Using rSCAN in GPAW 26.7.0, the band gap is calculated candidate by candidate until one of the 9 crystals with the half-Heusler structure comes within 0.050 eV of 0.319 eV.

From earlier calculations, the candidates have the following values of the formation energy.

```
candidate	formation energy (eV/atom)
TiNiGe	-0.75
TiPdGe	-0.67
ZnAlPd	-0.43
NaLiS	-1.32
TiPtGe	-0.94
TiSeO	-1.22
LiAlSi	-0.27
ZnAlCo	0.08
HfSeO	-1.63
```

Within crystals with the half-Heusler structure, earlier results point to a smaller band gap for those with a higher formation energy, in most cases. This serves as a guide in the search. The search begins with HfSeO, which gives 1.335 eV. With the result too high, TiSeO follows, having a higher formation energy of -1.22 eV/atom. It gives 0.282 eV. Here the search is complete. This is the crystal that matches 0.319 eV.